The task is to find, among 12 germanium-doped crystals, one with a maximum gap near the Fermi level of 4.507 eV ± 0.200 eV. Candidates are calculated one by one with GFN1-xTB in tblite.

Earlier calculations give the distance to the site's neighbours for each candidate. They are listed below.

| candidate | crystal structure | defect | mean distance to neighbours (Å) |
|---|---|---|---|
| Si4SnC5 | P3m1 | Ge-doped, cell of 30 atoms | 2.0304 |
| GaB5As6 | Cm | Ge-doped, cell of 36 atoms | 2.0726 |
| Si5SnC6 | P31m | Ge-doped, cell of 36 atoms | 2.0150 |
| Si5PbC6 | Cm | Ge-doped, cell of 24 atoms | 2.0555 |
| SiC7 | P-42m | Ge-doped, −1% biaxial strain in the (001) plane, cell of 32 atoms | 1.8248 |
| BP | Imm2 | Ge-doped, −1.2% biaxial strain in the (110) plane, cell of 32 atoms | 2.0364 |
| B3AsP2 | Pmm2 | Ge-doped, cell of 24 atoms | 2.3476 |
| BAs | zinc blende | Ge-doped, cell of 32 atoms | 2.0680 |
| Si3SnC4 | R3m | Ge-doped, cell of 32 atoms | 1.9616 |
| C | diamond | Ge-doped, cell of 54 atoms | 1.7870 |
| Si | R-3m | Ge-doped, +1% biaxial strain in the (111) plane, cell of 32 atoms | 2.4702 |
| SiN2 | Pa-3 | Ge-doped, cell of 24 atoms | 2.0511 |

The candidates are germanium-doped crystals. In earlier results for such crystals, a larger distance to the site's neighbours mostly went with a smaller maximum gap near the Fermi level. This rule guides the search.

1. The search starts with Ge-doped Si, whose maximum gap near the Fermi level is 0.301 eV.
2. Since this falls short of the target, the search moves to a smaller distance to the site's neighbours. Ge-doped Si5SnC6 has 2.0150 Å and gives 2.857 eV.
3. This is below the target. A candidate with a smaller distance to the site's neighbours is needed, and Ge-doped SiC7 (1.8248 Å) is chosen. It gives 4.536 eV.

This crystal is the one sought. No further candidates need checking.